Searching among crystals that contain indium for a chosen Young's modulus

Which of 11 crystals that contain indium has a Young's modulus of 40.9 GPa, within 5.0 GPa? We answer this by calculating candidates one by one with r2SCAN+SOC in the unnamed plane-wave code.

For each candidate the mean nearest-neighbour distance is already known from earlier calculations. These values are collected below.

| candidate | structure | mean nearest-neighbour distance (Å) |
|---|---|---|
| In4SbAsP2 | R3m | 2.606 |
| LaIn3 | Cu3Au type | 3.370 |
| GaInBiAs | R3m | 2.582 |
| AlIn2Sb3 | P-3m1 | 2.946 |
| InSb | rock salt | 3.046 |
| GaInSbAs | R3m | 2.554 |
| InAs | rock salt | 2.841 |
| InN | rock salt | 2.327 |
| LuIn3 | Cu3Au type | 3.222 |
| Y2InPb5 | I4/mmm | 3.382 |
| GaIn3N4 | Pm | 2.052 |

Earlier results for crystals that contain indium show that those with a larger mean nearest-neighbour distance mostly have a lower Young's modulus. This guides the choice of the next candidate.

A first calculation for InAs yields a Young's modulus of 86.7 GPa. This is too high, so we turn to a crystal with a larger mean nearest-neighbour distance: InSb, with 3.046 Å. It gives 57.2 GPa. Joining the two most recent results by a straight line, the target should lie at a mean nearest-neighbour distance of roughly 3.159 Å. We therefore try LuIn3 (3.222 Å) and obtain 71.8 GPa. Against expectation, LuIn3 moved away from the target, a reminder that the mean nearest-neighbour distance is only a rough guide. Since the result is too high, we move to Y2InPb5, whose mean nearest-neighbour distance of 3.382 Å is larger. Its result is 38.4 GPa. This is the crystal we wanted, and the search ended after four runs.